Here is how I found the biaxial strain in its plane at which ZrTe2 (single layer) has a maximum zone-centre phonon frequency without LO shift of 215 cm⁻¹, to within 1 cm⁻¹. All runs were done with PBEsol in SIESTA 5.4.2. I should add that I can only run the calculations at 0, +1.5, +3 and +6 % and at nothing in between.

The first run, at +1.5 %, gave 208 cm⁻¹. This was below the target, but with only one run I could not tell which direction to take, so I tried +3 % next and got 202 cm⁻¹.

The last two runs, joined by a straight line, point to about -0.2 %. I ran the nearest setting available, 0 %, which came out at 215 cm⁻¹. Since this lies within the tolerance, the search was complete after three runs.